This section determines the strain along [1-100] under uniaxial stress that gives Sn4As3 (R-3m) a volume per atom of 24.964 Å³, within 0.020 Å³, from PBEsol calculations in VASP. The available settings are limited to 0, +1.2, +2.4 and +3.6 %.

A first run at 0 % gives a value of 24.664 Å³. The current value is too low. Since stretching a crystal usually gives it more volume, the next run uses +2.4 % and gives 24.876 Å³. The last two runs define a straight line that meets the target at about +3.4 %. We therefore calculate at +3.6 %, the nearest option, which gives 24.972 Å³. This satisfies the tolerance, and the search concludes.